We ask at which strain along [0001] under uniaxial stress the volume per atom of AgPt (WC type) reaches 15.723 Å³, within 0.010 Å³, and answer this with PBEsol calculations in VASP. It should be kept in mind that the calculations were restricted to 0, +0.75, +1.5 and +2.25 %.

Starting at 0 %, the result is 15.641 Å³. The current value is too low, and the physics offers a clear guide here: stretching a crystal usually gives it more volume. Following this, the search turns to +1.5 %, where the value is 15.763 Å³. From a linear estimate based on the last two runs, the target should lie near +1.01 %. A run at the nearest available setting, +0.75 %, gives 15.700 Å³. No available setting meets the target of 15.723 Å³ within the tolerance. The results for the neighbouring settings +0.75 % and +1.5 % bracket it, but both miss. Of the two, +0.75 % comes closest, giving 15.700 Å³, and linear interpolation places the target at roughly +1.02 %.